Which of 13 crystals of space group Cm has a minimum optical phonon frequency of 70.4 cm⁻¹, within 4.0 cm⁻¹? The minimum optical phonon frequency is calculated with PET-OMat-S in UPET, one candidate at a time.

The table below collects the bulk modulus of the candidates, as found in earlier calculations.

| candidate | bulk modulus (GPa) |
|---|---|
| AlIn3Bi2As2 | 40 |
| MgCu5S6 | 75 |
| NbW4Si7Ge3 | 192 |
| Nb3AlC2N2 | 245 |
| GeSn6C | 42 |
| GaIn3Sb4 | 37 |
| Y2Sc3InAs6 | 74 |
| Mg2ZnHgTe4 | 35 |
| Ta2W3MoC6 | 336 |
| MnCdS2 | 56 |
| MgZnCd2S4 | 56 |
| Pd3Sn2Sb2 | 85 |
| ZnCdHg4S6 | 52 |

The search is guided by earlier results for crystals of space group Cm, in which those with a higher bulk modulus mostly also have a higher minimum optical phonon frequency.

1. Starting with GeSn6C, the calculation gives 23.8 cm⁻¹.
2. With the value too low, a candidate with a higher bulk modulus follows. NbW4Si7Ge3, whose bulk modulus is 192 GPa, gives 97.4 cm⁻¹.
3. With the value too high, a candidate with a lower bulk modulus follows. Pd3Sn2Sb2, whose bulk modulus is 85 GPa, gives 53.7 cm⁻¹.

The search stops without a match. Based on the values obtained so far, a suitable crystal would need a bulk modulus from 85 GPa to 192 GPa, and no remaining candidate has one in that range. Of the crystals computed, Pd3Sn2Sb2 came nearest, with 53.7 cm⁻¹.